Among 11 crystals of four elements, we want the one that reaches a formation energy of -2.56 eV/atom, within 0.10 eV/atom. We compute the formation energy with rSCAN in VASP, one crystal after another.

Earlier calculations already give the mean nearest-neighbour distance of each candidate, so we list them here.

| candidate | structure | mean nearest-neighbour distance (Å) |
|---|---|---|
| Mg4PbAs2P2 | P4/mmm | 2.6229 |
| KAlGeO4 | P31c | 1.9144 |
| CaZnSeS | P3m1 | 2.4940 |
| MgZnTe2O8 | P2 | 1.9135 |
| Li2AlGaO4 | Pmn2_1 | 1.8237 |
| Ag6SbPS6 | R3 | 2.3552 |
| NbPbNO2 | P4/mmm | 2.1877 |
| Zn5TeSeS3 | Imm2 | 2.3998 |
| LaYAl2O6 | P4/mmm | 2.0060 |
| GeSnSeS3 | P1 | 2.2811 |
| NbMoSiC | P3m1 | 2.3043 |

Among crystals of four elements, a larger mean nearest-neighbour distance mostly goes with a higher formation energy, judging by earlier results. That guides our choice here. We try Mg4PbAs2P2 first and find -0.35 eV/atom. That lands too high. We choose NbPbNO2, which has a smaller mean nearest-neighbour distance of 2.1877 Å, and get -1.65 eV/atom. The linear estimate from our last two results points to a mean nearest-neighbour distance of about 1.8831 Å. We take MgZnTe2O8, nearest at 1.9135 Å, and get -1.60 eV/atom. With MgZnTe2O8, we move further from the target instead of closer. So mean nearest-neighbour distance doesn't decide everything, and we go on. Since we're above the target, we try Li2AlGaO4, with its smaller mean nearest-neighbour distance of 1.8237 Å. It gives -2.63 eV/atom. So this is the crystal we are looking for, and we stop after four runs.